This memo tracks a search: for HfTaSiC (R3m), what biaxial strain in the (0001) plane brings the mean nearest-neighbour distance to 2.3548 Å within 0.0010 Å? Each run uses PET-MAD-S 1.6 in UPET. The settings available for runs are -1.2, 0, +1.2 and +2.4 %, and only those.

Our first run is at 0 %. It comes out at 2.3383 Å. So far the result is too low. We know that stretching a crystal usually moves its atoms apart, so that points to +1.2 % as the next setting. It gives 2.3455 Å. The straight line through the two most recent runs hits the target around +2.7 %. At +2.4 %, the nearest available setting, we get 2.3546 Å. Good enough: it is inside the tolerance band around 2.3548 Å, so no further runs are needed.